Finding a crystal with a chosen maximum zone-centre phonon frequency without LO shift among crystals of three elements

We look for a maximum zone-centre phonon frequency without LO shift of 332.6 cm⁻¹, within 10.0 cm⁻¹, among 11 crystals of three elements. The candidates are calculated one after the other with LDA, run in GPAW 26.7.0. The mean atomic mass is already known for every candidate. It is listed below.

```
candidate                  mean atomic mass (u)
BaZrO3 (cubic perovskite)                  55.3
LiAgTe (half-Heusler)                      80.8
Ga4Se3S (P3m1)                             68.5
LiAlSn (half-Heusler)                      50.9
Ti2InAg (P4mm)                             79.6
Be2CuAs2 (P-3m1)                           46.3
Ga2TeSe (P-6m2)                            86.5
VGaPt2 (Heusler)                          127.7
Zn3Te2Se (P3m1)                            88.4
Y3C2Br (P-3m1)                             61.8
Al2SeS (R3m)                               41.2
```

A trend from earlier results guides the choice. Among crystals of three elements, those whose mean atomic mass is higher mostly have a maximum zone-centre phonon frequency without LO shift that is lower. Our first calculation is for Al2SeS. The maximum zone-centre phonon frequency without LO shift is 475.4 cm⁻¹. We are above the target, so the next crystal should have a higher mean atomic mass. Ga4Se3S fits, with 68.5 u, and gives 339.6 cm⁻¹. This crystal meets the target of 332.6 cm⁻¹. The search took two runs.